The mean nearest-neighbour distance of LiCl (rock salt) depends on the share of Cl replaced by H. The aim is a value of 2.3495 Å, within 0.0300 Å. The runs use PBEsol in Quantum ESPRESSO. Calculations are available only at 0, 25, 50, 75 and 100 %.

The search starts at 75 %. The result is 2.2389 Å. The target is higher than this. To learn which way to go, a second run is made at 50 %. It yields 2.3510 Å. The result matches the target of 2.3495 Å within the tolerance. No further run is needed.